One of 11 crystals that contain titanium is to be found whose density of states at the Fermi level is 0.185 states/eV per atom, to within 0.010 states/eV per atom. PBE+D3(BJ) calculations in GPAW 26.7.0 treat one candidate at a time. Known mean nearest-neighbour distances of the candidates, from earlier calculations:

| candidate | mean nearest-neighbour distance (Å) |
|---|---|
| TiSnSe2S2 (P2/m) | 2.53 |
| Ti2TeSe3 (P3m1) | 2.59 |
| TiS2 (CdI2 type) | 2.41 |
| TiWSeS3 (P3m1) | 2.44 |
| Ti2TeSe2S (P3m1) | 2.54 |
| TiSnSe4 (P2/m) | 2.59 |
| TiMoSe2S2 (P-6m2) | 2.47 |
| TiMoS4 (P-6m2) | 2.41 |
| TiSiS2 (Pmm2) | 2.45 |
| TiSeS (P-3m1) | 2.47 |
| TiMoSe2S2 (P3m1) | 2.46 |

Since earlier results for crystals that contain titanium mostly pair a larger mean nearest-neighbour distance with a higher density of states at the Fermi level, the search is guided by the mean nearest-neighbour distance.

The first candidate is TiSnSe2S2. Its density of states at the Fermi level comes out as 0.256 states/eV per atom. To lower the result, the next crystal has a smaller mean nearest-neighbour distance: TiMoSe2S2 (P-6m2), 2.47 Å, giving 0.226 states/eV per atom. Since the value is too high, the next candidate has a smaller mean nearest-neighbour distance: TiSiS2, with 2.45 Å. Result: 0.182 states/eV per atom. That is the crystal we were looking for, found after three runs.